## Picking a crystal by its band gap from crystals that contain zirconium

Suppose we need a band gap of 3.06 eV, within 0.10 eV, and have 10 crystals that contain zirconium to choose from. Using PBE in GPAW 26.7.0 with local orbitals, we calculate the band gap of one candidate after another. The structures used here come from an earlier relaxation with PBEsol, a different method. Here are the candidates with their known mean atomic mass:

| candidate | mean atomic mass (u) |
|---|---|
| ZrHfTiSnO8 (P2) | 47.02 |
| Zr2HfTiO8 (P-1) | 44.73 |
| ZrHfN2 (P-6m2) | 74.43 |
| ZrHfSn2O8 (C222) | 52.93 |
| Zr2AuSe4 (spinel) | 99.33 |
| ZrTe2 (Fd-3m) | 115.47 |
| ZrC (P6_3mc) | 51.62 |
| MgZrHfPbO6 (I-4) | 59.72 |
| Zr2CuSe4 (spinel) | 80.27 |
| ZrCoSb (half-Heusler) | 90.64 |

In earlier results for crystals that contain zirconium, the band gap mostly falls as the mean atomic mass rises, so a higher mean atomic mass points to a smaller band gap. This guides our choice.

Candidate one is Zr2AuSe4, and its band gap is 0.00 eV. Too low. We pick a crystal with a lower mean atomic mass, ZrHfTiSnO8 (47.02 u), and get 3.12 eV. That matches 3.06 eV closely enough, and we have found our crystal.